The aim was to find which of 10 crystals of 5 elements has a net spin moment per atom of 0.499 μB to within 0.020 μB. Candidates were calculated one after another with VASP at the r2SCAN level. The crystal structures had been relaxed beforehand with PBE.

Values of the density of states near the Fermi level are available from earlier calculations for all candidates and are collected in the following table.

```
candidate            DOS within 0.2 eV of the Fermi level (states/eV per atom)
SrCrPbBiSe6 (F-43m)                                                      0.695
SrCaDySbO6 (F-43m)                                                       0.662
SrDyCdSbO6 (F-43m)                                                       0.555
BaSrMgReO6 (F-43m)                                                       0.359
BaSrCrBiSe6 (F-43m)                                                      0.779
BaSrCoNiO5 (Pmmm)                                                        0.644
SrCaHfRuO6 (F-43m)                                                       0.256
BaSrFeBiSe6 (F-43m)                                                      0.542
BaSrTiRuO6 (F-43m)                                                       0.216
ZrHfNb2VN5 (Imm2)                                                        0.520
```

For crystals of 5 elements, earlier results indicate that the net spin moment per atom is mostly larger when the density of states near the Fermi level is higher. This relation was applied in selecting the candidates.

The search was started with BaSrFeBiSe6, giving 0.417 μB. As the value was too low, BaSrCoNiO5 was taken next because of its higher density of states near the Fermi level of 0.644 states/eV per atom. A value of 0.501 μB was obtained. This crystal is therefore the one that was sought, and the search was ended.